Calculations with PBEsol in the unnamed plane-wave code are used to find the share of Si replaced by Al that brings the distance to the site's neighbours of ZrTiSi2 (P2_1/m) to 2.6763 Å, within 0.0030 Å. Calculations can be done at 0, 6.25, 12.5 and 25 % and at no other setting.

The first run, at 12.5 %, gives 2.6847 Å.

The value is too high. Since a single run does not show the direction, a second one follows at 6.25 % and gives 2.6763 Å. This is within the tolerance, and the search ends.